## Adjusting the pressure to set the band gap of C (diamond)

For C (diamond), the aim was to find the pressure at which the band gap came to 6.090 eV, to within 0.004 eV. This was done by calculations with GFN1-xTB, using tblite 0.8.0. Only the settings 0, 3, 6, 9 and 12 GPa were open to calculation.

The value obtained in the first run, at 0 GPa, was 6.040 eV. A value that was too low came from the first run, which had used the outermost setting. This left settings on a single side, and the run with 6 GPa that came next gave 6.081 eV.

Moving further in the same direction, to 12 GPa, gave 6.122 eV, since the last step had not gone far enough. Since the results at 6 GPa and 12 GPa lay on either side of the target, 9 GPa was chosen next, between them. The value there was 6.102 eV. No setting met the tolerance. The target of 6.090 eV fell between the results for the adjacent settings 6 GPa and 9 GPa, of which 6 GPa came closer with 6.081 eV. Linear interpolation placed the target at about 7.3 GPa.

For reference, every run of this search is collected below in chronological order.

```
pressure (GPa),band gap (eV)
0,6.040
6,6.081
12,6.122
9,6.102
```